Using the unnamed code with PBE, the density is calculated for candidates from 12 crystals that contain chromium, one at a time, until one reaches 8.33 g/cm³ within 0.30 g/cm³. The mean atomic mass is already known for every candidate and is listed below.

| candidate | mean atomic mass (u) |
|---|---|
| CrO2 (P6_3/mmc) | 28 |
| CrPdN2 (R-3m) | 47 |
| Cr3Cd (Cu3Au type) | 67 |
| RbCrP2 (R-3m) | 50 |
| CrCo2 (P4/nmm) | 57 |
| CrAl3N4 (P4/mmm) | 24 |
| Cr3N (P4/mmm) | 42 |
| Ta3Cr (Cu3Au type) | 149 |
| CrAu3P (Pm-3m) | 135 |
| LiCr3 (Cu3Au type) | 41 |
| SrCr (CsCl type) | 70 |
| CrO2 (P4_2/mnm) | 28 |

Previous results show a tendency, within crystals that contain chromium, for a higher mean atomic mass to go with a higher density. This informs the order in which candidates are examined.

First to be calculated is LiCr3, with a density of 5.91 g/cm³.

This is too low, so a crystal with a higher mean atomic mass comes next: Cr3Cd, whose mean atomic mass is 67 u. It gives 8.22 g/cm³.

This crystal is therefore the one being looked for.